Among 10 crystals that contain gallium, which one has a band gap of 0.557 eV (within 0.070 eV)? We compute candidates singly with WC in FLEUR. The structures come from a prior relaxation with r2SCAN.

Each candidate comes with a known mean atomic mass, listed below.

| candidate | structure | mean atomic mass (u) |
|---|---|---|
| GaInP2 | P3m1 | 61.62 |
| YAl2GaN4 | Pm | 33.58 |
| Sc2GaIn2N5 | R3m | 45.93 |
| Ga2TeS | P4/mmm | 74.78 |
| GaHgSe2 | R-3m | 107.06 |
| GaIr | CsCl type | 130.97 |
| GaPt6Pb | P4/mmm | 180.93 |
| Al3GaAs3P | Pm | 50.80 |
| GaInSe2 | I4/mcm | 85.62 |
| AlGa2Sb3 | P3m1 | 88.62 |

To choose candidates, we use a trend from earlier results: among crystals that contain gallium, a higher mean atomic mass mostly comes with a smaller band gap. Ga2TeS comes first. Its band gap is 0.000 eV. Too low, so we turn to a lower mean atomic mass and pick Sc2GaIn2N5 (45.93 u). The result is 1.639 eV. Fitting a straight line to the last two results places the target at a mean atomic mass of about 64.98 u. GaInP2, at 61.62 u, is the closest of those left, and its result is 0.600 eV. That matches the target 0.557 eV within the tolerance, and the search stops at this crystal after three runs.